Goal: a formation energy of -0.64 eV/atom, within 0.08 eV/atom, among 13 crystals of space group P6_3/mmc. One candidate per run, calculated with SevenNet-l3i5+D3(BJ) in SevenNet. Each candidate's mean nearest-neighbour distance, as obtained in earlier calculations, is given here.

| candidate | mean nearest-neighbour distance (Å) |
|---|---|
| ScInO3 | 2.096 |
| AlInO3 | 1.948 |
| Rb3W2Cl9 | 2.638 |
| Rb3Cr2Cl9 | 2.566 |
| CuScO2 | 1.901 |
| TiO2 | 1.816 |
| BaAgBi | 3.135 |
| GaSe | 2.458 |
| Rb3Mo2Cl9 | 2.648 |
| Li2CO3 | 1.613 |
| ScN | 2.126 |
| SiO2 | 1.611 |
| Na2CO3 | 1.689 |

The choice is guided by earlier results for crystals of space group P6_3/mmc: a larger mean nearest-neighbour distance there mostly comes with a higher formation energy.

First, ScInO3 is calculated. Its formation energy is -2.56 eV/atom. To raise the result, BaAgBi is tried, with a larger mean nearest-neighbour distance of 3.135 Å. It gives -0.66 eV/atom. With this crystal the target -0.64 eV/atom is met, and the search ends after two runs.